Searching films that contain selenium for a crystal with the wanted ionisation energy

You want to know which of 8 films that contain selenium comes to an ionisation energy of 6.102 eV, give or take 0.050 eV. I work through them one at a time with PBEsol in the unnamed code. From earlier calculations, the candidates have the following values of band gap.

| candidate | crystal structure | film | band gap (eV) |
|---|---|---|---|
| Si5Se2O8(10-10) | – | 7 Å, Se at the surface | 1.4 |
| SnPb4Se5(110) | I4/mmm | 12.1 Å | 0.6 |
| CuBSe2(110) | I-42d | 3.7 Å | 1.9 |
| Zn4SeS3(11-20) | P3m1 | 7.7 Å | 2.5 |
| SnPbSe2(110) | – | 9 Å, Sn at the surface | 0.9 |
| Mg2Zn2SeS3(11-20) | P3m1 | 3.9 Å | 3.0 |
| Y10Se2O13(100) | – | 11 Å, Se at the surface | 1.3 |
| ZnCdSeS(11-20) | R3m | 12.0 Å | 1.4 |

Earlier results for films that contain selenium show that those with a larger band gap mostly have a higher ionisation energy, and I use that to guide the choice.

My first calculation is for Mg2Zn2SeS3(11-20) and gives 6.257 eV.

The value is too high. Next is Zn4SeS3(11-20), with a smaller band gap of 2.5 eV, and it gives 6.073 eV.

This lies within the tolerance, so the search ends with this crystal after two runs.